This search goes through 10 crystals that contain zirconium to find one with a density of states near the Fermi level of 0.26 states/eV per atom, within 0.01 states/eV per atom. The density of states near the Fermi level is calculated with WC in FLEUR, one candidate at a time. These calculations start from structures that had already been relaxed with LDA. The following table shows the mean atomic mass of each candidate, known in advance.

| candidate | structure | mean atomic mass (u) |
|---|---|---|
| Zr2HfFe | P4/mmm | 104 |
| ZrNbN2 | P-6m2 | 53 |
| ZrMoN2 | P-3m1 | 54 |
| ZrTa3AlC5 | R3m | 72 |
| ZrTa3Si4 | Pmm2 | 93 |
| BaZrGe2 | Pmn2_1 | 93 |
| ZrTiN2 | P-6m2 | 42 |
| ZrTiNi2Si4 | Pm | 46 |
| Zr4CdSnC2 | P-6m2 | 78 |
| ZrHfN2 | P-6m2 | 74 |

Among crystals that contain zirconium, those with a higher mean atomic mass have mostly shown a higher density of states near the Fermi level in earlier results. That rule guides the choice here.

Starting with Zr4CdSnC2, the calculation yields 0.47 states/eV per atom. The value lies above the target. A crystal with a lower mean atomic mass is therefore next: ZrMoN2, whose mean atomic mass is 54 u. It gives 0.30 states/eV per atom. Using a straight line through the two latest results, the estimate is a mean atomic mass of about 48 u. Of the candidates left, ZrTiNi2Si4 (46 u) is closest, and its result is 0.33 states/eV per atom. Contrary to expectation, ZrTiNi2Si4 moved the result away from the target. The mean atomic mass alone does not decide the outcome, and the search goes on. Because the result is too high, we choose ZrTiN2, whose mean atomic mass of 42 u is lower. Its result is 0.26 states/eV per atom. That value is close enough to the target of 0.26 states/eV per atom, and this crystal is the one the search was after. It took four runs.